Calculations with AM05 in ABINIT 10.8.3 are run on 11 crystals that contain aluminium in turn. The aim is a minimum direct gap of 1.13 eV. The tolerance is 0.20 eV. Before these calculations, the structures had been relaxed with PBE.

The following table lists the mean atomic mass of the candidates, which is already known.

```
candidate,structure,mean atomic mass (u)
GaAlAs2,R3m,61.6
YAlO3,I4/mcm,32.8
AlIn3As3P,Pm,78.4
AlBiO3,R3c,56.8
AlPO4,I-4,20.3
ScAlN2,P3m1,25.0
AlNO4,I-4,17.5
AlAsO4,I-4,27.7
YAlO3,R-3c,32.8
Ga3AlN4,Cm,36.5
AlGa3As2P2,Cm,56.0
```

For crystals that contain aluminium, earlier results show a trend. Where the mean atomic mass is higher, the minimum direct gap is mostly smaller. The choice of candidates follows this trend.

The search starts with YAlO3 (R-3c). The result is 5.08 eV. The value is too high. AlIn3As3P is calculated next, because its mean atomic mass of 78.4 u is higher. The result is 0.17 eV. The value falls short of the target. A crystal with a lower mean atomic mass is chosen next: GaAlAs2, at 61.6 u. It gives 0.63 eV. Fitting a straight line to the last two results gives a mean atomic mass of about 43.3 u. Of the candidates left, Ga3AlN4 is closest, with 36.5 u. It yields 2.25 eV. The last two results define a straight line in mean atomic mass. This line meets the target near 53.9 u. AlGa3As2P2 is nearest to that, at 56.0 u, and gives 1.02 eV. This crystal is the one that was looked for. The search ends here.